**Finding the share of Nb replaced by Ti that gives ZrNb3B8 (P6/mmm) a chosen density of states near the Fermi level**

Using the unnamed code with PBEsol, we search for the share of Nb replaced by Ti giving ZrNb3B8 (P6/mmm) a density of states near the Fermi level of 0.123 states/eV per atom, within 0.008 states/eV per atom. Runs can only be done at 0, 33.3, 66.7 and 100 %.

We start at 33.3 % and obtain 0.250 states/eV per atom. This lies above the target. A second run at 0 % sets the direction and gives 0.292 states/eV per atom. The last step did not help, so the other side is tried at 66.7 %, giving 0.200 states/eV per atom. Still short of the target, though in the right direction, we continue to 100 % and get 0.122 states/eV per atom. This lies within the tolerance of the target, so the search ends after four runs.